## Searching crystals that contain sulfur for a wanted effective hole mass

Question: which of these 15 crystals that contain sulfur reaches an effective hole mass of 0.655 mₑ, within 0.050 mₑ? We answer it with PBEsol in GPAW 26.7.0, one candidate per run.

We already know the band gap of every candidate from earlier calculations:

| candidate | structure | band gap (eV) |
|---|---|---|
| KInS2 | I-42d | 1.900 |
| HfTiSe2S2 | C2 | 1.279 |
| Cu4SiGeS6 | P1 | 0.477 |
| ZrHgS3 | R-3c | 0.647 |
| Ba2LaAg5S6 | C2/m | 1.191 |
| CdPbS2 | R-3m | 0.697 |
| Bi3AsS3 | R3m | 1.010 |
| Mg3Hg3Se5S | P31m | 0.415 |
| Zn3Cd3Te2Se3S | Cm | 0.840 |
| Cd6SeS5 | P31m | 0.964 |
| Pb2SeSO6 | Pm | 2.870 |
| MgZn2S3 | Imm2 | 2.415 |
| Li4SeS | R-3m | 2.838 |
| Li5PS4Cl2 | Amm2 | 2.583 |
| Tl4Au6S5 | P31m | 0.708 |

Earlier results for crystals that contain sulfur show a pattern. Those with a larger band gap mostly have a larger effective hole mass. This guides our choice. Candidate 1 is Cu4SiGeS6. We get an effective hole mass of 0.359 mₑ. Too low. We move to a larger band gap and choose Bi3AsS3, whose band gap is 1.010 eV. The result is 0.619 mₑ. This is the crystal we were looking for.